Calculations with DD-RSH-CAM in VASP 6.6.1, done for one candidate at a time, are used to find which of 13 crystals that contain tellurium has a band gap of 2.985 eV, within 0.080 eV. The crystal structures were relaxed with r2SCAN before these calculations. The mean atomic mass, already known, is listed for each candidate below.

\begin{tabular}{lr}
\hline
candidate & mean atomic mass (u) \\
\hline
ZnTe (wurtzite) & 96 \\
SrCa2Te3 (P-3m1) & 92 \\
BeTe (zinc blende) & 68 \\
MgHgTe2 (I-42d) & 120 \\
CsBiTe2 (R-3m) & 149 \\
Mg2AlCuTe4 (I-42m) & 81 \\
AlCuTe2 (I-42d) & 86 \\
MgZnAlCuTe4 (I-4) & 86 \\
MgTe (wurtzite) & 76 \\
Sr2TeSe (R-3m) & 95 \\
AlGaTe5 (I-4) & 105 \\
MgTe (R3m) & 76 \\
MgTe (zinc blende) & 76 \\
\hline
\end{tabular}

Since earlier results for crystals that contain tellurium show a smaller band gap mostly where the mean atomic mass is higher, the candidates are chosen with this in mind.

1. The search begins with MgTe (zinc blende), which gives 3.598 eV.
2. The next candidate, Sr2TeSe, has a higher mean atomic mass (95 u), as the last result was too high. It gives 2.934 eV.

That is close enough to 2.985 eV, so the search stops after two runs.